**Which shear strain between [100] and [001] gives Ba2CdS3 (Pnma) the wanted band gap**

Problem: at which shear strain between [100] and [001] does the band gap of Ba2CdS3 (Pnma) reach 3.72 eV, within 0.01 eV? I answer this with GLLB-SC calculations in GPAW 26.7.0. All structures were first relaxed with r2SCAN, and I used them as they were. The settings available to me are 0, +1.8, +3.6 and +5.4 %, and nothing in between.

At +1.8 % I obtain 3.84 eV.

This is too high, and one run does not tell me which way to go, so I try +5.4 %. It gives 3.72 eV.

I am now within the tolerance of the target and stop after two runs.